Calculations with SevenNet-0 in SevenNet are made for one candidate after another, to find which of 12 crystals that contain gallium has a formation energy of −2.22 eV/atom within 0.09 eV/atom.

From earlier calculations, the candidates have the following values of mean nearest-neighbour distance.

| candidate | mean nearest-neighbour distance (Å) |
|---|---|
| Cs2GaBSe6 (P2_1) | 2.5028 |
| Zr6Ga2Co (P-62m) | 2.7695 |
| YGa3O6 (R3) | 1.9850 |
| GaIn4Sb5 (Imm2) | 2.8059 |
| La4GaCuO8 (C2/m) | 2.1293 |
| GaCuF4 (R-3m) | 2.0612 |
| Mg2GaAgS4 (I-42m) | 2.3853 |
| MgGa2O4 (spinel) | 2.0029 |
| Ga5SbP4 (I-4m2) | 2.4085 |
| Ga3InO6 (R3) | 1.9709 |
| AlGa3P4 (Cm) | 2.3797 |
| ScGaO3 (R3m) | 2.0545 |

For crystals that contain gallium, previous results indicate that the formation energy is mostly higher where the mean nearest-neighbour distance is larger. Candidates are chosen accordingly.

The first candidate is Mg2GaAgS4, whose formation energy comes out as −0.96 eV/atom. The result exceeds the target, so the search turns to a smaller mean nearest-neighbour distance. With YGa3O6, whose mean nearest-neighbour distance is 1.9850 Å, the value is −2.24 eV/atom. This lies within the tolerance of the target, and the crystal is the one looked for. The search ends after two runs.